# The search for a given ionisation energy among films that contain gallium

This section searches 10 films that contain gallium for one whose ionisation energy equals 6.06 eV, allowing a deviation of 0.04 eV. Each candidate is calculated separately in GPAW with PBEsol. For each candidate, the mean nearest-neighbour distance has been determined in previous calculations, as summarised in the table below.

\begin{tabular}{lrrr}
\hline
candidate & crystal structure & film & mean nearest-neighbour distance (Å) \\
\hline
GaAgTeSe(010) & Cc & 12.9 Å & 2.5224 \\
Ga4SbAs3(010) & Cm & 4.1 Å & 2.4354 \\
AlGaSbAs(11-20) & P3m1 & 6.3 Å & 2.5008 \\
GaInS3(010) & Cc & 6.7 Å & 2.3429 \\
LiGaSe2(110) & I-42d & 8.3 Å & 2.4007 \\
Al2Ga2InAs5(11-20) & R3m & 6.1 Å & 2.4705 \\
Ga5InAs6(010) & Cm & 6.1 Å & 2.4722 \\
Ga6SbAs5(10-10) & P31m & 12.1 Å & 2.4587 \\
Ga3In2SbAs4(010) & Cm & 6.3 Å & 2.5100 \\
GaCuTe2(110) & I-42d & 8.5 Å & 2.5311 \\
\hline
\end{tabular}

In selecting candidates, use is made of the observation, based on earlier results for films that contain gallium, that a larger mean nearest-neighbour distance is mostly associated with a lower ionisation energy. For Ga6SbAs5(10-10), the first crystal considered, the ionisation energy comes out as 4.96 eV. This value is too low, so a crystal with a smaller mean nearest-neighbour distance is considered next: GaInS3(010), whose mean nearest-neighbour distance is 2.3429 Å. It gives 6.41 eV. This value is too high, so a crystal with a larger mean nearest-neighbour distance is considered next: LiGaSe2(110), whose mean nearest-neighbour distance is 2.4007 Å. It gives 6.06 eV. With this result, the crystal sought has been found, the target of 6.06 eV having been met after three runs.